# Selecting from crystals that contain iron by band gap

HSE03 calculations in VASP, one candidate at a time, are used to find which of 10 crystals that contain iron has a band gap of 3.6 eV to within 0.1 eV. The crystal structures had been relaxed with PBE before these calculations. The mean atomic mass is already known for every candidate:

\begin{tabular}{lrr}
\hline
candidate & structure & mean atomic mass (u) \\
\hline
ZrFe2PbO6 & R3 & 51 \\
FeSO4 & Cmcm & 25 \\
Mg2FeH6 & Fm-3m & 12 \\
LaFeSe3 & cubic perovskite & 86 \\
Fe2RuBiO6 & R3 & 52 \\
Fe2SnPbO6 & R3 & 53 \\
SrMg2FeH8 & P-3m1 & 17 \\
TaFePb2O6 & Fm-3m & 75 \\
HfFe2PbO6 & R3 & 59 \\
LaFeS3 & cubic perovskite & 58 \\
\hline
\end{tabular}

Among crystals that contain iron, a higher mean atomic mass has mostly gone with a smaller band gap in earlier results. The search uses this to pick candidates.

Starting with TaFePb2O6: 2.5 eV. Below target. Next is LaFeS3, with a lower mean atomic mass of 58 u: 0.0 eV. LaFeS3 does not follow the trend in mean atomic mass and moves away from the target. Proceeding with the remaining candidates. To bring the value up, Mg2FeH6 is chosen for its lower mean atomic mass (12 u). Result: 3.9 eV. A linear estimate puts the target at a mean atomic mass of about 16 u. SrMg2FeH8 comes nearest with 17 u and yields 3.6 eV. This crystal is the one that was looked for, and the search ends.